Picking out one of the crystals that contain aluminium by its formation energy

Which of 9 crystals that contain aluminium has a formation energy of -0.557 eV/atom, within 0.010 eV/atom? To find out, we calculate the formation energy with r2SCAN in VASP, one candidate at a time.

Here are the candidates with their mean atomic mass, which is known in advance.

```json
[
  {"candidate": "Al2Ga4As3P3", "structure": "Pm", "mean atomic mass (u)": 54.21},
  {"candidate": "Al2InAs2P", "structure": "P3m1", "mean atomic mass (u)": 58.27},
  {"candidate": "Al2In4SbN5", "structure": "Cm", "mean atomic mass (u)": 58.75},
  {"candidate": "AlGa2As3", "structure": "P3m1", "mean atomic mass (u)": 65.20},
  {"candidate": "AlGaInAs3", "structure": "Pm", "mean atomic mass (u)": 72.72},
  {"candidate": "Al2InSb3", "structure": "I-4m2", "mean atomic mass (u)": 89.01},
  {"candidate": "Al7Co4NiPt2", "structure": "Pm", "mean atomic mass (u)": 62.39},
  {"candidate": "Al3GaSbAs3", "structure": "Pm", "mean atomic mass (u)": 62.15},
  {"candidate": "Al7Cu2Ru5", "structure": "P4/mmm", "mean atomic mass (u)": 58.67}
]
```

Our choice was guided by earlier results for crystals that contain aluminium, which show that those with a higher mean atomic mass mostly also have a higher formation energy. First we calculate Al2InSb3, which gives -0.239 eV/atom. That lies above the target, so we move to AlGa2As3, which has a lower mean atomic mass of 65.20 u. The calculation gives -0.515 eV/atom. From a linear estimate based on the last two results, a mean atomic mass of about 61.58 u should reach the target. The best match left is Al3GaSbAs3, at 62.15 u, which gives -0.477 eV/atom. With Al3GaSbAs3, the value went the wrong way, contrary to what the rule of thumb suggests. Evidently the mean atomic mass alone does not decide the outcome. We carry on. Since we are above the target, we look for a lower mean atomic mass. For Al2InAs2P it is 58.27 u, and the result is -0.552 eV/atom. So this is the crystal that was sought, and the search ends at this point.